For Pt2Si (P-62m), we are looking for the share of Si replaced by Ge that gives a formation energy of −0.4673 eV/atom within 0.0100 eV/atom. Each run is a PBEsol calculation in Quantum ESPRESSO 7.5. Only 0, 33.3, 66.7 and 100 % are open to us as settings for the runs.

Starting from 0 %, we get −0.6673 eV/atom.

A value that is too low from the very end of the range narrows things down to one side. Our next run therefore used 66.7 %, and it returned −0.4692 eV/atom. With that inside the tolerance, we can stop. The search used two runs altogether.